Matching the mean nearest-neighbour distance of SiGe2SnO8 (Imm2) to a target by changing the biaxial strain in the (100) plane

This section finds the biaxial strain in the (100) plane that gives SiGe2SnO8 (Imm2) a mean nearest-neighbour distance of 1.8711 Å. The tolerance is 0.0010 Å. PBEsol calculations in GPAW are used. Calculations can be done at -1.5, 0, +1.5 and +3 % only.

The search begins at 0 %, which gives 1.8540 Å. The current result is too low. It is known that stretching a crystal usually moves its atoms apart. This points to +3 %, which gives 1.8716 Å. The result meets the target of 1.8711 Å within the tolerance. The search ends after two runs. An interpolation between runs puts the exact value of 1.8711 Å at about +2.91 %.